## The transverse speed of sound of crystals that contain germanium: looking for a match

One at a time, 11 crystals that contain germanium are examined with PET-OMat-S in UPET 0.3.1 to find a crystal whose transverse speed of sound comes to 2.91 km/s, within 0.09 km/s.

The candidates are listed below together with their mean atomic mass, which is known beforehand.

```
candidate	structure	mean atomic mass (u)
PdPt3Si3Ge	Pm	106.07
ZrGeO4	Cmmm	37.98
Si4Ge4SnC	R3m	53.36
Zr3TiSi4Ge4	C222	60.37
SrCdGe	P-6m2	90.89
Ni3Ge	Cu3Au type	62.18
HfTiSiGe	Pm	81.77
Ge2SnN4	Pm	45.71
ZrSi3Ge2N8	R-3m	30.91
Gd2AgGe2	P4/mbm	113.53
Ge2Sn2TeSe3	Cm	93.40
```

Previous results for crystals that contain germanium reveal that the mean atomic mass and the transverse speed of sound tend to move in opposite directions, those with a higher mean atomic mass mostly having a lower transverse speed of sound. This helps to narrow the search. The first candidate is Ge2SnN4, whose transverse speed of sound comes out as 3.21 km/s. The last result lies above the target, which points to a crystal with a higher mean atomic mass. Si4Ge4SnC, at 53.36 u, produces 2.91 km/s. With this value close to 2.91 km/s, the search has found its crystal after two runs.